I searched for the share of K replaced by Na that gives K (bcc) a lattice parameter a of 4.724 Å, accepting a deviation of 0.040 Å. All runs used PBEsol with VASP. Calculations can only be run at the following settings: 25, 50, 75 and 100 %.

At 25 %, the calculation gives 4.944 Å.

With the first run at the end of the available range giving a value that is too high, all remaining settings lie on one side of it. Of these, 50 % is tried next and gives 4.700 Å. This agrees with 4.724 Å within the tolerance, so no further runs are needed.